We ask what strain along [001] under uniaxial stress brings the electronic permittivity of Nb2O5 (C2/m) to 5.8, allowing a deviation of 0.1. The answer is sought through calculations with PBEsol in the unnamed code. The search is confined to the settings -3, -2, -1 and 0 %, since these are the only ones at which a run can be made.

Starting at 0 %, one obtains 5.2.

The search began at an end of the available settings, where the result proved too low. With every remaining option on the opposite side, the natural next step was -1 %, and it produced 5.4.

The last two runs, joined by a straight line, suggest that the target is reached at about -3.0 %. We therefore take -3 %, the nearest setting, and obtain 5.8.

That is close enough to 5.8, so no further run is needed.